At what pressure does Sc2Ge2O7 (C2/m) reach a lattice parameter c of 4.77 Å, within 0.01 Å? Calculations with LDA in SIESTA can answer that, as follows. Only the following settings can be run: 0, 3, 6, 9 and 12 GPa.

The first calculation is at 0 GPa and yields 4.90 Å.
So far the result is too high, and because pressure usually shortens the lattice parameters, the search moves to 3 GPa. That run gives 4.87 Å.
Drawing a straight line through the last two points puts the target near 13.0 GPa. I used 12 GPa, the closest available setting, and got 4.78 Å.
That falls within the tolerance around the target, which ends the search.